The workflow calculates the minimum direct gap of 14 crystals of two elements, one at a time. It stops when a result lies within 0.20 eV of 8.77 eV. The calculations use r2SCAN0 in VASP. Structure relaxation was done in a separate step with PBE. The following table lists the mean atomic mass of the candidates, which is already known.

| candidate | structure | mean atomic mass (u) |
|---|---|---|
| TiO2 | Pbcn | 27 |
| SiO2 | Pbcn | 20 |
| CuCl | wurtzite | 49 |
| SiGe7 | P3m1 | 67 |
| CuI | wurtzite | 95 |
| ZrO2 | Pca2_1 | 41 |
| FeF2 | P4_2/mnm | 31 |
| AlN | wurtzite | 20 |
| Ga2S3 | Cc | 47 |
| RuP2 | Pnnm | 54 |
| FeF2 | rutile | 31 |
| TiO2 | Pnma | 27 |
| V2O5 | Pbam | 26 |
| BP | wurtzite | 21 |

Among crystals of two elements, a higher mean atomic mass mostly goes with a smaller minimum direct gap. The search uses this to choose the next candidate. The search starts with FeF2 (rutile). The result is 4.86 eV. The value is too low. SiO2 is calculated next, because its mean atomic mass of 20 u is lower. The result is 8.69 eV. The target of 8.77 eV is met by this crystal. The search stops after two runs.